Calculations with vdW-DF-C09, run in SIESTA 5.4.2, were set up to find the biaxial strain in the (001) plane at which the density of SnPbO2 (Cmc2_1) reached 8.17 g/cm³, give or take 0.02 g/cm³. Only a fixed set of settings was available for the simulations: 0, +1.5, +3 and +4.5 %.

A first calculation at 0 % yielded 8.51 g/cm³.

The value so far was too high. Since stretching a crystal usually lowers its density, the next run used +3 %, which gave 8.26 g/cm³.

According to a linear estimate from the last two points, the target lay at about +4.1 %. The run at +4.5 %, the nearest setting, gave 8.16 g/cm³.

That settled it. The result lay within the tolerance, and three runs had been enough.

For reference, the runs appear below in the sequence in which they were performed.

| strain (%) | density (g/cm³) |
|---|---|
| 0 | 8.51 |
| 3 | 8.26 |
| 4.5 | 8.16 |